**Search over biaxial strain in the (0001) plane for a target density of Si6GeSn (R3m)**

Target: a density of 3.34 g/cm³ for Si6GeSn (R3m), within 0.01 g/cm³. Parameter: biaxial strain in the (0001) plane. Method: SevenNet-0 in SevenNet 0.13.0. Settings other than 0, +1.2, +2.4 and +3.6 % cannot be run.

At 0 %, the calculated value is 3.37 g/cm³. The current result is too high. Since stretching a crystal usually lowers its density, the next run uses +2.4 %, on the side this indicates. It gives 3.26 g/cm³. A straight line through the last two runs reaches the target at about +0.7 %. The nearest available setting is +1.2 %, which gives 3.32 g/cm³. The target of 3.34 g/cm³ falls between the results for 0 % and +1.2 %, which are neighbouring settings, but neither result is within the tolerance. No available setting meets the target. The nearest result is 3.32 g/cm³, from +1.2 %. A straight line between the two results gives 3.34 g/cm³ at about +0.7 %.